Target: entropy at 298 K of Cr (bcc) equal to 28.8 J/(K·mol of atoms) (tolerance 0.3 J/(K·mol of atoms)). Varied: share of Cr replaced by Mo. Method: PBEsol, VASP. No runs are provided outside the set 0, 25, 50, 75 and 100 %.

The search starts at 75 %, which gives 27.4 J/(K·mol of atoms). Below target, direction unknown. Next run at 100 %: 28.8 J/(K·mol of atoms). This value meets the target within the tolerance, and the search is finished after two runs.